The question is which of 10 crystals that contain tin has a maximum zone-centre phonon frequency without LO shift of 240.51 cm⁻¹, within 10.00 cm⁻¹. The maximum zone-centre phonon frequency without LO shift is calculated with rVV10 in the unnamed code, for one candidate at a time.

Below, the volume per atom of each candidate is given. All values stem from earlier calculations.

```
candidate,structure,volume per atom (Å³)
ZnSnS2,Pm,26.0
GeSnBi4Se8,C2/m,28.9
GeSnPb2F8,P4mm,15.8
SnH9C3I,P2_1/m,13.2
ZrSnSe4,P-3m1,26.6
Cd3SnTe2Se2,Pm,27.8
SnO2,CdI2 type,13.7
TiSnSe2S2,P3m1,23.3
SnS2,P6_3/mmc,23.1
MoSnS4,P-6m2,20.7
```

Earlier results for crystals that contain tin show that those with a larger volume per atom mostly have a lower maximum zone-centre phonon frequency without LO shift. This guides the choice.

The search begins with GeSnBi4Se8, which gives 169.00 cm⁻¹.

This lies below the target. A crystal with a smaller volume per atom is tried next: ZrSnSe4, at 26.6 Å³. The result is 239.75 cm⁻¹.

This crystal fits. Two runs were made in all.